Finding the biaxial strain in the (010) plane that gives NbReWMoS8 (Pmm2) a chosen volume per atom

For NbReWMoS8 (Pmm2), what biaxial strain in the (010) plane gives a volume per atom of 17.28 Å³ within 0.07 Å³? Calculations with r2SCAN+D3(BJ), done in VASP 6.6.1, will tell us. Keep in mind that the search is limited to the settings -2, -1, 0, +1 and +2 %, because runs can only be carried out at these.

We begin at -1 % and obtain 17.58 Å³. The result so far is too high. Since stretching a crystal usually gives it more volume, the next setting should lie on the side that corrects this, so we ran -2 %, which gave 17.26 Å³.

That is close enough to the target of 17.28 Å³, and no further runs were needed. In total the search took two runs. Interpolated between the runs we have, a value of exactly 17.28 Å³ lies at about -1.94 %.